Finding the biaxial strain in the (0001) plane that gives GeSn2Se6 (P-31m) a chosen minimum optical phonon frequency

At which biaxial strain in the (0001) plane does the minimum optical phonon frequency of GeSn2Se6 (P-31m) come to 44 cm⁻¹, within 1 cm⁻¹? This is answered with calculations using MACE-MPA-0+D3(BJ) in MACE. At settings other than -1.2, 0, +1.2 and +2.4 %, no runs could be done.

The search begins at 0 %, and the result there is 41 cm⁻¹. This lies below the target. To find out which way to go, a second run is made at -1.2 %, and it gives 37 cm⁻¹. The last two runs give a linear estimate of about +0.9 %. The nearest setting to this is +1.2 %, where the result is 44 cm⁻¹. This result, 44 cm⁻¹ at +1.2 %, lies close enough to 44 cm⁻¹, and the search stops here.